**Finding the share of Co replaced by Ni that gives MnCo2Ge (Heusler) the right maximum atomic spin moment**

At what share of Co replaced by Ni does MnCo2Ge (Heusler) arrive at a maximum atomic spin moment of 3.137 μB, give or take 0.009 μB? The search below answers this with PBE calculations in GPAW 26.7.0. Because runs can only be performed at 0, 6.25, 12.5 and 25 %, the question comes down to choosing among these settings.

The first run, at 6.25 %, gives 3.049 μB. Too low, then. With just one result there is no telling which way to turn, so the search tries 12.5 % next and obtains 3.060 μB.

Since the last step was on course but too small, the next run is placed further along, at 25 %, and yields 3.131 μB. This result is close enough to the target of 3.137 μB, and the search stops.